# SiTe2 (CdI2 type): the strain along [11-20] under uniaxial stress needed for a target uniaxial stress

For SiTe2 (CdI2 type), the strain along [11-20] under uniaxial stress is sought that brings the uniaxial stress to 0.7 GPa, within 0.2 GPa, using r2SCAN+D3(BJ) calculations in the unnamed plane-wave code. Only the settings -3, -1.5, +1.5 and +3 % can be computed.

Starting at -3 %, the value is -2.0 GPa. So far the result is too low. Because more stretching needs more tensile stress, the search moves to +1.5 %. The result there is 0.6 GPa. This matches the target within the tolerance. The search ends here, after two runs.